### Ti5S8 (C2/m): biaxial strain in the (001) plane required for a given mean nearest-neighbour distance

At which biaxial strain in the (001) plane does the mean nearest-neighbour distance of Ti5S8 (C2/m) come to 2.4204 Å, within 0.0006 Å? This is determined by calculations with PBE in CP2K. The search is confined to -1.2, 0, +1.2 and +2.4 %, since runs are possible at these settings only.

Starting at 0 %, the result is 2.4278 Å.

Status: the value is too high. It is known that stretching a crystal usually moves its atoms apart. Setting −1.2 % lies on the side this indicates, and its result is 2.4205 Å.

This agrees with the target within tolerance, which ends the search.